Which of 12 crystals that contain bismuth has a minimum direct gap of 0.517 eV, within 0.100 eV? Candidates are run in turn with LDA in CP2K.

Values of mean atomic mass, available for all candidates, are given in the following table.

<table>
<tr><th>candidate</th><th>mean atomic mass (u)</th></tr>
<tr><td>Bi2Te2Se (R3m)</td><td>150.4</td></tr>
<tr><td>GeBi2Te2Se2 (R3m)</td><td>129.1</td></tr>
<tr><td>Rb2KBiF6 (Fm-3m)</td><td>53.3</td></tr>
<tr><td>BiSbN2F2 (C2/c)</td><td>66.1</td></tr>
<tr><td>CuBiSCl2 (Cmcm)</td><td>75.1</td></tr>
<tr><td>Bi4BrNO4 (C2/m)</td><td>99.4</td></tr>
<tr><td>NaBiO3 (R-3c)</td><td>56.0</td></tr>
<tr><td>Bi2Sb2Te3Se3 (Pm)</td><td>128.1</td></tr>
<tr><td>Bi2Te3 (R-3m)</td><td>160.2</td></tr>
<tr><td>YBiI6 (R3)</td><td>132.4</td></tr>
<tr><td>AlBiO3 (P6_3/mmc)</td><td>56.8</td></tr>
<tr><td>CuBiF4 (R-3m)</td><td>58.1</td></tr>
</table>

Guiding rule, from earlier results for crystals that contain bismuth: the mean atomic mass and the minimum direct gap mostly move in opposite directions, so a higher mean atomic mass points to a smaller minimum direct gap.

Run 1: Bi2Sb2Te3Se3, 0.176 eV.

Below target. The next candidate, Bi4BrNO4, has a lower mean atomic mass of 99.4 u and returns 0.358 eV.

The last two results, joined by a straight line, point to a mean atomic mass of roughly 74.3 u. Next: CuBiSCl2 (75.1 u), result 0.489 eV.

The value agrees with 0.517 eV within tolerance, which identifies this crystal as the one being searched for.